The lattice parameter a of ScInO3 (C2/m) depends on the pressure. We look for the pressure that gives 11.91 Å, within 0.02 Å. For this we run SevenNet-0 calculations in SevenNet. The runs are limited to 0, 2.5, 5 and 10 GPa.

The first run is at 0 GPa. It gives 12.09 Å. Our value is too high. It is known that pressure usually shortens the lattice parameters. This points to 5 GPa as the next setting. With 5 GPa, the value is 11.92 Å. The result agrees with 11.91 Å within the tolerance. The search ends after two runs.